Runs with PBEsol in VASP were made to find the strain along [010] under uniaxial stress at which Sn4Se3S5 (Cm) had a band gap of 0.19 eV, within 0.02 eV. Only the settings -3.6, -2.4, -1.2 and 0 % were available for the runs.

The first run, at -1.2 %, gave 0.41 eV. The result was too high. With only one point, the direction was unknown, so 0 % was tried next, and it gave 0.50 eV. From the last two runs, a linear estimate placed the target near -4.1 %. The nearest available setting, -3.6 %, gave 0.19 eV. With the result within the tolerance around the target of 0.19 eV, the search was complete after three runs.